The task is to pick from 12 films that contain antimony the one whose electron affinity comes within 0.030 eV of 4.308 eV. Calculations with PBE+D3 in GPAW 26.7.0 are run for one candidate at a time. The crystal structures used here had been relaxed beforehand with another method, PBE.

Earlier calculations give the band gap of each candidate, as listed in the table below.

```json
[
  {"candidate": "Ga5Sb2As3(110)", "crystal structure": "–", "film": "10 Å, Sb at the surface", "band gap (eV)": 0.4},
  {"candidate": "Ga2SbP(11-20)", "crystal structure": "–", "film": "8 Å, Sb at the surface", "band gap (eV)": 1.3},
  {"candidate": "AlGaSbAs(11-20)", "crystal structure": "P3m1", "film": "6.3 Å", "band gap (eV)": 0.6},
  {"candidate": "AlInSbP(11-20)", "crystal structure": "P3m1", "film": "4.3 Å", "band gap (eV)": 1.6},
  {"candidate": "AlGaSbP(11-20)", "crystal structure": "R3m", "film": "8.3 Å", "band gap (eV)": 1.0},
  {"candidate": "Ge15Sb2N18(0001)", "crystal structure": "–", "film": "8 Å, Sb at the surface", "band gap (eV)": 0.7},
  {"candidate": "GaSb(110)", "crystal structure": "zinc blende", "film": "17.6 Å", "band gap (eV)": 0.4},
  {"candidate": "In3SbAsP(11-20)", "crystal structure": "P3m1", "film": "8.9 Å", "band gap (eV)": 0.9},
  {"candidate": "Ga2InSbAs2(11-20)", "crystal structure": "P3m1", "film": "10.7 Å", "band gap (eV)": 0.7},
  {"candidate": "Al2SbAs(11-20)", "crystal structure": "R3m", "film": "4.2 Å", "band gap (eV)": 1.7},
  {"candidate": "InBSbP(11-20)", "crystal structure": "P3m1", "film": "7.9 Å", "band gap (eV)": 0.8},
  {"candidate": "Ga4In2SbAsP4(100)", "crystal structure": "–", "film": "8 Å, Sb at the surface", "band gap (eV)": 1.2}
]
```

For films that contain antimony, earlier results indicate that band gap and electron affinity mostly run against each other. A larger band gap tends to mean a smaller value of electron affinity, and we let this steer the search.

Beginning with AlGaSbP(11-20), we find 4.058 eV. Since the result is too low, we choose AlGaSbAs(11-20), whose band gap of 0.6 eV is smaller. The calculation gives 4.326 eV. This is the crystal we were looking for, and it took two runs to find it.